Searching crystals that contain bromine for a wanted band gap

Goal: a band gap of 2.053 eV, within 0.100 eV. Candidates: 10 crystals that contain bromine. Method: r2SCAN in GPAW, one candidate per run.

The table lists the formation energy for each candidate. These values come from earlier calculations.

\begin{tabular}{lrr}
\hline
candidate & structure & formation energy (eV/atom) \\
\hline
Cs3P2Br4Cl5 & P1 & -1.3514 \\
Cd2AsBr & P-6m2 & -0.3690 \\
Cs2SnBr3Cl3 & R-3m & -1.6901 \\
Cs4CdPb3Br12 & Im-3m & -1.5950 \\
Cs2BrF & Heusler & -2.3267 \\
Li2AgSbBr6 & Fm-3m & -0.8946 \\
Rb2TeBrF6 & Fm-3m & -2.1890 \\
Na2YAgBr6 & Fm-3m & -1.6284 \\
Zn2PBr & R-3m & -0.3892 \\
Bi2Se2IBr & Pmn2\_1 & -0.6255 \\
\hline
\end{tabular}

Earlier results for crystals that contain bromine show that a higher formation energy mostly goes with a smaller band gap. This guides the choice. We calculate Cs2SnBr3Cl3 first. It gives 2.268 eV. Too high. We move to a higher formation energy and pick Cs4CdPb3Br12, whose formation energy is -1.5950 eV/atom. This gives 1.954 eV. That matches the target. The search stops here.